### Locating the pressure at which RbBr (rock salt) attains a target band gap

At what pressure does RbBr (rock salt) attain a band gap of 4.85 eV, to within 0.06 eV? Calculations with PBE in the unnamed plane-wave code are used to answer this. Within this study, a crystal can be evaluated at -1, 0, 0.3, 0.7, 1.5, 3, 5, 7.5 and 10 GPa only.

A first calculation is made at 0 GPa and returns 4.19 eV.

The value is too low. Since one run alone does not indicate the direction, a further calculation is performed at 3 GPa. It yields 4.62 eV.

According to a linear estimate based on the last two runs, the target should be met at about 4.60 GPa. At 5 GPa, the nearest setting that can be used, the result is 4.83 eV.

The result lies within the tolerance, so the search is concluded.

The table that follows lists each of the runs described above, ordered as they were performed.

| pressure (GPa) | band gap (eV) |
|---|---|
| 0 | 4.19 |
| 3 | 4.62 |
| 5 | 4.83 |